Suppose we need the mean nearest-neighbour distance of Ga4TeSeS2 (single layer) to be 2.4215 Å, within 0.0020 Å. Calculations with PBEsol+D3(BJ) in VASP tell us which biaxial strain in its plane achieves this. Calculations are available only at the following settings: 0, +1, +2 and +4 %.

Starting at +2 %, the result is 2.4268 Å.

The value so far is too high. Since stretching a crystal usually moves its atoms apart, the next setting to try is 0 %, which gives 2.4105 Å.

A straight line through the last two runs reaches the target at about +1.3 %. The nearest available setting is +1 %, which gives 2.4186 Å.

Neither +1 % nor +2 % gives a result within the tolerance, although the target of 2.4215 Å lies between their results. Since they are neighbouring settings, there is nothing left to try. We report +1 % as the closest, with 2.4186 Å, and note that a straight line between the two results reaches the target near +1.4 %.